## Which biaxial strain in the (001) plane brings the volume per atom of NaAs3H2O9 (P-1) to its target value

The question for this part of the work was at what biaxial strain in the (001) plane the volume per atom of NaAs3H2O9 (P-1) comes to 11.90 Å³, within 0.01 Å³. We answered it with SevenNet-l3i5+D3(BJ) calculations in SevenNet. Only the settings -1, -0.5, 0, +0.5 and +1 % were available for runs, and no values between them have been computed.

A first run at 0 % yielded 11.77 Å³.

Since stretching a crystal usually gives it more volume, and the value found so far was too low, the search shifted to +0.5 %, where the result was 11.83 Å³.

The last two runs, joined by a straight line, point to about +1.08 %. At +1 %, the nearest setting we could use, the calculation gave 11.90 Å³.

That is close enough to the target of 11.90 Å³, and no further runs were needed.